Which pressure gives ZrTa2N3 (C2/m) a lattice parameter a of 13.8244 Å, within 0.0200 Å? Each run is a PET-MAD-S 1.6 calculation in UPET. Runs are limited to 0, 2.5, 5 and 10 GPa.

At 0 GPa the calculation gives 13.9287 Å. The last result is too high, and pressure usually shortens the lattice parameters. The next run therefore uses 2.5 GPa and gives 13.8752 Å.

The last two points put the target near 4.9 GPa on a straight line. Run at 5 GPa, the nearest available, gives 13.8255 Å. That is near enough to 13.8244 Å, so the search ends after three runs.